The biaxial strain in the (0001) plane is to be found at which GeSn2Se3 (P-3m1) has a density of 5.93 g/cm³, within 0.01 g/cm³. Calculations are done with PBE in GPAW. Only the settings -2.25, -1.5, -0.75 and 0 % can be used for runs.

The first run is made at 0 %. Result: 5.83 g/cm³. So far the result is too low. It is known that stretching a crystal usually lowers its density. The next setting was therefore -0.75 %, which gave 5.88 g/cm³. A straight line through the two latest results meets the target at about -1.50 %. The setting -1.5 % is taken as nearest and gives 5.93 g/cm³. This is within the tolerance of the target, and the search ends.